## Selecting from films that contain lead by electron affinity

Problem: which of the 9 films that contain lead has an electron affinity of 3.00 eV, to within 0.05 eV? The electron affinity is calculated with HSE06@PBE in GPAW 26.7.0, one candidate at a time. The crystal structures had previously been relaxed with PBEsol. From earlier calculations, the band gaps of the candidates are as follows.

| candidate | crystal structure | film | band gap (eV) |
|---|---|---|---|
| MgPbO2(100) | P4/nmm | 6.0 Å | 2.614 |
| PbSnS2(10-10) | R-3m | 7.1 Å | 1.237 |
| Pb2SeS(100) | P4/nmm | 4.3 Å | 2.244 |
| CdPbO2(010) | P2_1/m | 4.0 Å | 3.432 |
| SnPb3Te2Se2(100) | C2/m | 14.4 Å | 0.616 |
| Ge2PbSe3(001) | – | 9 Å, Ge at the surface | 1.085 |
| PbClF(100) | P4/nmm | 4.1 Å | 4.843 |
| Pb2TeS(11-20) | P3m1 | 8.6 Å | 1.016 |
| Pb3TeSeS(11-20) | P3m1 | 4.3 Å | 2.073 |

We are guided by earlier results for films that contain lead: where the band gap is larger, the electron affinity is mostly smaller.

The first candidate is PbSnS2(10-10). Its electron affinity comes out at 4.02 eV.

The result is too high, so a crystal with a larger band gap comes next: CdPbO2(010), with a band gap of 3.432 eV. It gives 2.54 eV.

The linear estimate for the band gap is about 2.750 eV. The nearest candidate left is MgPbO2(100) (2.614 eV), giving 2.86 eV.

From the last two results, a straight line places the target at about 2.256 eV in band gap. We take Pb2SeS(100) (2.244 eV) and obtain 3.01 eV.

We have found the crystal matching 3.00 eV, after four runs.